### Which shear strain between [11-20] and [0001] gives Si3Ge2 (R3m) the wanted band gap

To find the shear strain between [11-20] and [0001] that gives Si3Ge2 (R3m) a band gap of 0.311 eV within 0.010 eV, I ran PBE calculations in VASP. The setup allows runs at 0, +1.2, +2.4 and +3.6 % and at no other settings.

Run one, at 0 %: 0.570 eV. With the first run at the limit of the range giving a value that was too high, every remaining setting lies on one side of it. Next in line was +2.4 %, which gave 0.402 eV.

From a straight line through the last two points, the target falls at about +3.7 %. At +3.6 %, the nearest setting, the result is 0.309 eV. This meets the target of 0.311 eV within the tolerance, and the search stops after three runs.